**Screening of crystals that contain cobalt for a target density of states near the Fermi level**

It is to be found which of 14 crystals that contain cobalt reaches a density of states near the Fermi level of 1.009 states/eV per atom to within 0.050 states/eV per atom. For this, LDA calculations in the unnamed plane-wave code are run on one candidate at a time. For each candidate, the mean nearest-neighbour distance has been determined in earlier calculations. These values are collected in the table below.

\begin{tabular}{lrr}
\hline
candidate & structure & mean nearest-neighbour distance (Å) \\
\hline
Mn3Co4 & R-3m & 2.382 \\
CoNiPt2Si2 & R-3m & 2.414 \\
CoAg & R-3m & 2.641 \\
MnCoNi3Pd3 & P-4m2 & 2.534 \\
Sc2GaCo & P4/mmm & 2.695 \\
Co5NiPd2 & P3m1 & 2.426 \\
Mn2FeCoB4 & Pm & 1.942 \\
FeCoPd2B4 & Pm & 1.960 \\
Co2RuSi6 & P-3m1 & 2.271 \\
MnCoNi3Pt3 & P-4m2 & 2.542 \\
MnGaCo2 & Heusler & 2.412 \\
CoNiCu2 & P4mm & 2.413 \\
Co3PtSi4 & R3 & 2.321 \\
YTi2CoH6 & Amm2 & 1.786 \\
\hline
\end{tabular}

The selection is guided by a trend seen in earlier results for crystals that contain cobalt: where the mean nearest-neighbour distance is larger, the density of states near the Fermi level is mostly higher as well.

A first calculation was made for MnCoNi3Pt3, giving 1.426 states/eV per atom. Since the result was too high, Co2RuSi6 was chosen next for its smaller mean nearest-neighbour distance of 2.271 Å. A value of 0.337 states/eV per atom was obtained. The linear estimate based on the last two results is a mean nearest-neighbour distance of about 2.438 Å. Since Co5NiPd2, with 2.426 Å, comes nearest among the remaining candidates, it was chosen, and 0.976 states/eV per atom was found. Since this crystal meets the target, it is taken as the result of the search, which required three runs.